Screening crystals that contain zirconium by effective hole mass

The question is which of 11 crystals that contain zirconium has an effective hole mass of 1.8 mₑ, within 0.1 mₑ. The effective hole mass is calculated with PBEsol in GPAW, one candidate at a time. The band gap for each candidate, from earlier calculations:

| candidate | structure | band gap (eV) |
|---|---|---|
| BaZrS3 | Pnma | 0.905 |
| KScZr2O6 | Amm2 | 3.415 |
| ZrHgS3 | R-3c | 0.647 |
| ZrSi3Ge2N8 | Pm | 2.438 |
| MgZrTa2O8 | P2 | 3.813 |
| ZrHfTiSiS8 | I-4 | 0.514 |
| MgZrB2O6 | R-3 | 4.277 |
| ZrTiO4 | Pmma | 2.064 |
| ZrTi3S4O4 | Cm | 1.037 |
| Zr3Si3N8 | R-3m | 0.974 |
| ZrSn3C4 | P-43m | 1.678 |

The choice of candidates rests on earlier results for crystals that contain zirconium: those with a larger band gap mostly have a larger effective hole mass.

The search begins with ZrSi3Ge2N8, whose effective hole mass is 1.3 mₑ. The result is below the target, so I took KScZr2O6, with a larger band gap of 3.415 eV. It gives 1.8 mₑ. That meets the target of 1.8 mₑ, and the search stops after two runs.